**Searching crystals that contain indium for a target formation energy**

The task: find one of 9 crystals that contain indium whose formation energy is -1.35 eV/atom, within 0.03 eV/atom. We calculate candidates one by one with PBEsol in GPAW 26.7.0.

We already know the mean atomic mass for each candidate:

| candidate | structure | mean atomic mass (u) |
|---|---|---|
| GaIn4As5 | Imm2 | 90.36 |
| InAgO3 | R3m | 54.14 |
| In4BrCl3 | P4/mmm | 80.69 |
| In2CdGeAs4 | I-42m | 89.30 |
| BaIn2AgIr | I4mm | 133.41 |
| ScTaIn2As2 | F222 | 100.90 |
| In4Cu3Sn | P4mm | 96.08 |
| Na2InH4BrO4 | P4/nmm | 25.73 |
| In2Ni3Pd | P-6m2 | 85.36 |

Among crystals that contain indium, a higher mean atomic mass mostly goes with a higher formation energy, as earlier results show. This guides our next pick.

1. We start with In2CdGeAs4. The result is -0.13 eV/atom.
2. The result lies above the target. The next candidate needs a lower mean atomic mass. We take Na2InH4BrO4 (25.73 u) and get -1.36 eV/atom.

This crystal meets the target. No further calculation is needed.